## Finding a target degree of spin polarisation near the Fermi level among crystals that contain molybdenum

This search covers 9 crystals that contain molybdenum. The target is a degree of spin polarisation near the Fermi level of 99 %, within 4 %. We run LDA in FLEUR MaX-R8.1 for one candidate at a time. Before these calculations, the structures were relaxed with a different method, r2SCAN.

The table below lists the known mean atomic mass of each candidate.

```
candidate          mean atomic mass (u)
CoPtMo2 (P3m1)                   111.48
CoIrMo2 (P3m1)                   110.76
Ba2MnMoO6 (Fm-3m)                 52.15
CoNiMo2 (P3m1)                    77.38
CoMo (CsCl type)                  77.44
NbCo6Mo (P4/mmm)                  67.81
Ba2CoMoO6 (Fm-3m)                 52.55
Ba2FeMoO6 (Fm-3m)                 52.24
CoRuMo2 (P3m1)                    87.98
```

We use a trend from earlier results. In crystals that contain molybdenum, a higher mean atomic mass usually comes with a lower degree of spin polarisation near the Fermi level.

We start with CoPtMo2. Its degree of spin polarisation near the Fermi level comes out as 6 %. The result is too low, so we go to a lower mean atomic mass. The next candidate is Ba2CoMoO6 (mean atomic mass 52.55 u). We get 99 %. The search ends here, after two runs. This is the crystal we looked for.